**Adjusting the share of Nb replaced by Ta to reach a target density in NbN (NiAs type)**

The question was at which share of Nb replaced by Ta the density of NbN (NiAs type) comes to 14.6 g/cm³, within 0.3 g/cm³. I answered it by calculations with HSE12s in the unnamed plane-wave code. Please keep in mind that the runs are restricted to 0, 12.5, 62.5, 87.5 and 100 %.

The starting point was 0 %, where the result was 8.6 g/cm³. 12.5 % was tried next, because the first run, made at the end of the range of settings, gave a value that was too low and left candidates on one side only. It gave 9.4 g/cm³. The direction was right, though the step was too small. A run further on, at 62.5 %, gave 12.9 g/cm³. The last two runs, joined by a straight line, suggest about 87 %. At 87.5 %, the nearest setting available, the result was 14.7 g/cm³. As this is within the tolerance, no further runs were needed. The search took four runs in total.

The following table summarises each run in turn, from first to last.

| share replaced (%) | density (g/cm³) |
|---|---|
| 0 | 8.6 |
| 12.5 | 9.4 |
| 62.5 | 12.9 |
| 87.5 | 14.7 |